The aim here is to find the pressure at which the change in volume per atom of TiSi2GeO8 (P-1) reaches −5.566 %, to within 0.200 %. This was done with calculations using PBEsol in CP2K 2026.2. The calculations were limited to the settings 4, 8, 12 and 16 GPa. Any answer therefore refers to one of these values rather than to a point in between.

A first run was made at 4 GPa, and the result is −1.584 %. The first run used the setting at one end of the available range, and the value it gave was too high. This meant that only the settings on one side of it were left to try, so the next run used 12 GPa, which gave −4.385 %. The last two runs, joined by a straight line, point to about 15.4 GPa. At 16 GPa, the closest setting to that, the value is −5.690 %. This is within the tolerance, so the search ended here.